# The biaxial strain in the (001) plane at which ZnS (zinc blende) reaches a chosen density

Using PBEsol as run in VASP 6.6.1, calculations are performed for ZnS (zinc blende) at several values of the biaxial strain in the (001) plane until its density lies within 0.01 g/cm³ of 4.24 g/cm³. Only the settings -1.5, 0, +1.5 and +3 % are available for the runs.

The initial run is made at 0 % and gives 4.21 g/cm³.
So far the value is too low. Since stretching a crystal usually lowers its density, the next setting should lie on the side that corrects this, and -1.5 % was chosen. It gave 4.26 g/cm³.
Since the target of 4.24 g/cm³ falls between the results for -1.5 % and 0 %, and these are neighbouring settings, no setting in between is available to try. Neither result is within the tolerance, so the search stops here. The better of the two is -1.5 %, with 4.26 g/cm³, and interpolating linearly gives about -0.9 % as the point where the target would be met.